For CdSnP2 (I-42d), the share of P replaced by As is varied until the lattice parameter a comes to 6.14 Å within 0.01 Å. Method: r2SCAN, program: VASP. Only the settings 0, 25, 50, 75 and 100 % are available for calculation.

At 75 %, 6.09 Å is obtained. This is too low. The direction is not known from one run, so a second run is made at 50 %. It gives 6.03 Å. A straight line through the last two runs reaches the target at about 96 %. The nearest available setting, 100 %, gives 6.15 Å. This falls within the tolerance, so no further settings were tried.